Which crystal should we pick? The candidates are 13 crystals of two elements. The goal is a minimum direct gap of 5.93 eV, within 0.20 eV. We compute the minimum direct gap of each candidate separately, with PBE+D3(BJ) in the unnamed plane-wave code. From earlier calculations, we have the following values of mean nearest-neighbour distance.

\begin{tabular}{lrr}
\hline
candidate & structure & mean nearest-neighbour distance (Å) \\
\hline
GeO2 & I-42d & 1.7677 \\
GaS & R-3m & 2.3441 \\
SnS2 & P6\_3mc & 2.5828 \\
Sb2Se3 & Pnma & 2.6866 \\
InTe & P6\_3/mmc & 2.8240 \\
TiS3 & P2\_1/m & 2.2529 \\
NiO2 & R-3m & 1.8774 \\
CO2 & I-42d & 1.3995 \\
HfSe2 & Pca2\_1 & 2.6311 \\
CdCl2 & fluorite & 2.8193 \\
SnO2 & I-42d & 1.9671 \\
SiO2 & I-42d & 1.6256 \\
TiO2 & I4\_1/amd & 1.9356 \\
\hline
\end{tabular}

Here a rule from crystals of two elements helps. As the mean nearest-neighbour distance goes up, the minimum direct gap mostly goes down in these crystals. We choose accordingly.

1. Candidate one is NiO2, with a result of 1.20 eV.
2. To bring the value up, the next candidate has a smaller mean nearest-neighbour distance: CO2 (1.3995 Å). The result is 8.13 eV.
3. From a straight line through the last two results, we expect the target near a mean nearest-neighbour distance of 1.5512 Å. Among those left, SiO2 is nearest, with 1.6256 Å. There we get 5.93 eV.

This crystal meets the target, 5.93 eV, and we stop after three runs.